Aim: find the strain along [0001] under uniaxial stress at which ZnIn2SnO6 (R3) has a minimum direct gap of 3.031 eV, within 0.006 eV, using HSE06 in VASP 6.6.1. Relaxation of the structures was done earlier with r2SCAN, not with the method used here. The only available settings are -2.4, -1.2, 0, +1.2 and +2.4 %.

First run at 0 %: 3.002 eV. That is too low, and one run does not show which way to go, so a second run follows at +1.2 %: 2.967 eV. A straight line through the two latest runs hits the target at about -1.0 %. At -1.2 %, the nearest available setting, the result is 3.027 eV. The target, 3.031 eV, is reached within tolerance, so the search ends here after three runs.